Finding the pressure that gives Ga2SbAs (R3m) a chosen volume per atom

Using PBEsol in VASP, we search for the pressure at which the volume per atom of Ga2SbAs (R3m) comes to 24.7 Å³, allowing a deviation of 0.1 Å³. The setting must come from the list 0, 1.5, 3, 4.5 and 6 GPa, as these are the only values at which a run is possible.

The search opens with a run at 0 GPa. It yields 25.6 Å³. The value so far is too high. Since pressure lowers the volume per atom, the next run moves to 3 GPa, which gives 24.5 Å³. The results at 0 GPa and 3 GPa bracket the target. We therefore calculate at 1.5 GPa, between them, and find 25.0 Å³. The search ends without a setting inside the tolerance. The results for 1.5 GPa and 3 GPa, which are adjacent, bracket the target 24.7 Å³. Of these, 3 GPa comes closest and gives 24.5 Å³. Interpolating linearly between them yields about 2.4 GPa for the target.